## Searching over the share of Ca replaced by Pb for a target shear modulus in CaSe (rock salt)

This section shows how the share of Ca replaced by Pb needed for a shear modulus of 23.5 GPa in CaSe (rock salt) can be found by calculation. We accept a deviation of 0.5 GPa and use PET-OMAD-S in UPET 0.3.1. The available settings are limited to 0, 25, 50, 75 and 100 %, and the answer must be sought among these.

A first calculation is made at 0 %. The result is 32.3 GPa. Since the first run sat at the edge of the available settings and its value was too high, the remaining settings all lie on one side. Of these, 50 % is tried next and gives 26.1 GPa.

A straight line through the last two results reaches the target at about 71 %. The nearest available setting is 75 %, which gives 23.7 GPa. At 75 % we obtain 23.7 GPa, which is within the tolerance. The search is complete after three runs.